Here the question is which of 9 crystals of space group Cm reaches a band gap of 0.9 eV, within 0.1 eV. The candidates are calculated with HSE06 in VASP 6.6.1, one at a time. The crystal structures were relaxed beforehand with PBEsol, a different method from the one used for these values. We start from the mean atomic mass, which is known for all candidates. It is listed here:

| candidate | mean atomic mass (u) |
|---|---|
| In4HgSb4Se | 122.59 |
| Al3In3Sb4As2 | 88.52 |
| Zn10TeSe8S | 72.26 |
| Cd2MoSiO7 | 41.90 |
| Pb4Te2SeS | 149.38 |
| CsK3S6 | 44.26 |
| ZnCd3Se2S2 | 78.08 |
| Cs4LiV2AgO8 | 54.77 |
| Al3GaSb3P | 68.37 |

The choice is guided by earlier results for crystals of space group Cm. In these, a higher mean atomic mass mostly comes with a smaller band gap.

For the first candidate, Zn10TeSe8S, the band gap is 2.1 eV. Too high. Al3In3Sb4As2, with a higher mean atomic mass of 88.52 u, comes next. It yields 0.7 eV. A straight line through the last two results puts the target at a mean atomic mass of about 86.20 u. Of the remaining candidates, ZnCd3Se2S2 comes nearest, with 78.08 u, and gives 2.0 eV. After three runs, it is worth taking stock. The rule behind the search, together with the values computed so far, places the wanted mean atomic mass between 78.08 u and 88.52 u. None of the candidates left to try has a value in that interval, so the search stops at this point. Of the crystals computed, Al3In3Sb4As2 came closest, at 0.7 eV.